Crystals that contain tantalum: locating a crystal with a prescribed density of states near the Fermi level

Among 8 crystals that contain tantalum, the aim was to find one with a density of states near the Fermi level of 0.41 states/eV per atom within 0.01 states/eV per atom. The density of states near the Fermi level was calculated for one candidate at a time with rev-vdW-DF2 in CP2K 2026.2. Structural relaxation had been carried out beforehand with LDA, and those structures were used without change. The mean atomic mass was already known for every candidate and is listed below.

| candidate | structure | mean atomic mass (u) |
|---|---|---|
| Ta2Nb2BC | P-3m1 | 95.09 |
| Ta3NbSi4 | Pmm2 | 93.51 |
| ZrTa3Si4 | Pmm2 | 93.30 |
| TaMo4 | I4/m | 112.95 |
| Ta2VC3 | Immm | 74.81 |
| TaVC2 | R-3m | 63.98 |
| HfTa3Si4 | Pmm2 | 104.21 |
| Ta3VSi4 | Pmm2 | 88.27 |

Earlier results for crystals that contain tantalum showed that those with a higher mean atomic mass mostly had a higher density of states near the Fermi level. This guided the choice of candidates.

The initial candidate, Ta3NbSi4, gave a density of states near the Fermi level of 0.34 states/eV per atom. As the last result was too low, the search moved to a higher mean atomic mass and took TaMo4 (112.95 u), giving 0.49 states/eV per atom. Fitting a straight line to the last two points gave a mean atomic mass of roughly 102.58 u for the target. The candidate nearest to this, HfTa3Si4 (104.21 u), gave 0.41 states/eV per atom. This crystal met the requirement, and the search ended after three runs.